**Finding the share of P replaced by Sb that gives Na3P (I4/mmm) the wanted lattice parameter a**

Using PBEsol in VASP 6.6.1, I search for the share of P replaced by Sb at which the lattice parameter a of Na3P (I4/mmm) equals 5.271 Å, within 0.020 Å. I can only run the calculation at the following settings: 0, 33.3, 66.7 and 100 %.

At 0 % the calculation gives 4.889 Å. The first run sat at one end of the available settings and fell short. That leaves me settings on one side only. The next is 33.3 %, and it gives 5.024 Å.

A straight line through the last two runs reaches the target at about 94 %. The nearest setting available is 100 %, which gives 5.266 Å. That is close enough to the target of 5.271 Å, and I stop after three runs.

The table below lists all the runs I have just described, in the order in which I made them.

| share replaced (%) | a (Å) |
|---|---|
| 0 | 4.889 |
| 33.3 | 5.024 |
| 100 | 5.266 |